Which biaxial strain in the (0001) plane gives ZnSiN2 (P3m1) the band gap we want?

At which biaxial strain in the (0001) plane does the band gap of ZnSiN2 (P3m1) reach 0.773 eV, within 0.010 eV? I answer this with vdW-DF-cx calculations in SIESTA. I can only run the calculations at -0.75, 0, +0.75 and +1.5 %, so the answer must be picked from these settings.

Starting at 0 %, I obtain 0.736 eV. Since the result is too low and one run shows no direction, I add a run at +0.75 %. It gives 0.665 eV.

The last step went the wrong way, so I try −0.75 %, on the other side. This gives 0.798 eV. I have to stop without a setting that fits. −0.75 % and 0 % sit next to each other and bracket 0.773 eV, but each result is outside the tolerance. Of the two, −0.75 % comes closest at 0.798 eV. On a straight line between them, the target would be met at about −0.45 %.